The task is to determine the number of layers that brings the minimum direct gap of BAs (P6_3/mmc) to 0.14 eV, allowing a deviation of 0.03 eV. Each run is an r2SCAN calculation in GPAW. Structural relaxation was carried out separately, with rev-vdW-DF2, prior to these calculations. Consider only 1, 2, 3 and 4 layers, since runs at any other setting are not possible here.

At 3 layers, the calculation yields 0.23 eV. The result exceeds the target. With only one run the direction is unknown, so we calculate at 1 layer as well and obtain 0.99 eV. The value moved away from the target, so we turn to 4 layers on the other side. The result is 0.15 eV. The value 0.15 eV at 4 layers satisfies the condition. The search ends after three runs.